### Which thickness of a film with (001) faces gives CaO (rock salt) the wanted minimum direct gap

For CaO (rock salt), we vary the thickness of a film with (001) faces and calculate the minimum direct gap with HSE06@PBE in GPAW 26.7.0 until it meets 4.343 eV, within 0.004 eV. Before these calculations, we relax all crystal structures with PBEsol. Our setup supports runs at 7.2, 9.6, 11.9 and 14.3 Å only.

At 7.2 Å, the first calculation yields 4.249 eV. The opening run at the extreme setting falls short of the target. This leaves settings on one side only, and 11.9 Å comes next, with a result of 4.331 eV.

Continuing in the same direction, we run at 14.3 Å, which returns 4.341 eV. This lies within the tolerance of the target, so the search ends here.